Which of these 15 crystals of space group C2/m has a formation energy of −0.64 eV/atom, within 0.09 eV/atom? We calculate the formation energy one candidate at a time, using PBE in CP2K.

Known mean atomic mass for all candidates:

| candidate | mean atomic mass (u) |
|---|---|
| Al5Co2Pt3 | 84 |
| IrTe2 | 149 |
| InCo2CuO4 | 45 |
| RbLaMn4As4 | 74 |
| Na3WMo2O6 | 45 |
| Nb2V4N3 | 48 |
| La2O3 | 65 |
| Ta2W3 | 183 |
| Ta3Te4 | 150 |
| HfNb2N3 | 68 |
| GaInN2 | 53 |
| HfSi2GeO8 | 36 |
| MgZnGeO4 | 32 |
| NaLi3C2O6 | 14 |
| Zr2Si3Pb | 79 |

Guide for the choice: among crystals of space group C2/m, a higher mean atomic mass has mostly come with a higher formation energy in earlier results.

1. The first run is on Zr2Si3Pb. It gives −0.43 eV/atom.
2. Above target. Next candidate: HfNb2N3, whose mean atomic mass is lower at 68 u. Result: −1.36 eV/atom.
3. A linear estimate puts the target at about 77 u in mean atomic mass. The nearest candidate left is RbLaMn4As4, with 74 u. Result: −0.58 eV/atom.

That matches the target of −0.64 eV/atom. This is the crystal sought.